Question: at which strain along [0001] under uniaxial stress does the phonon-limited electron mobility at 300 K of BeHgS2 (R3m) reach 311 cm²/(V s), within 1 cm²/(V s)? Calculations with PBEsol in Quantum ESPRESSO 7.5 answer it. For the mobility, the bands were fitted to HSE06 in VASP, and the electron–phonon couplings come from a GGA in Quantum ESPRESSO. Runs are available only at 0, +1.2, +2.4 and +3.6 %.

Run 1 at +1.2 % gives 299 cm²/(V s). This is below the target. To find the direction, a second run is made at +2.4 %. It gives 303 cm²/(V s). The last step moved toward the target but stopped short. A run further on, at +3.6 %, gives 311 cm²/(V s). This is within the tolerance. The search ends.